Setting the minimum direct gap of Rb2Se (antifluorite) by biaxial strain in the (001) plane

The question is at which biaxial strain in the (001) plane the minimum direct gap of Rb2Se (antifluorite) reaches 1.97 eV, within 0.01 eV. I answered it with PBE calculations in GPAW 26.7.0. I can only run it at -1.2, 0, +1.2 and +2.4 %.

I started at -1.2 %. That gives 2.12 eV.

My first run sat at the very end of the available settings. Its value came out too high. So the search can only move in one direction. I ran +1.2 % next. The result is 2.02 eV.

The linear estimate from the last two runs is about +2.4 %. I used +2.4 %, the closest setting, and got 1.97 eV.

So the answer is +2.4 %, where the result is 1.97 eV. The search took three runs.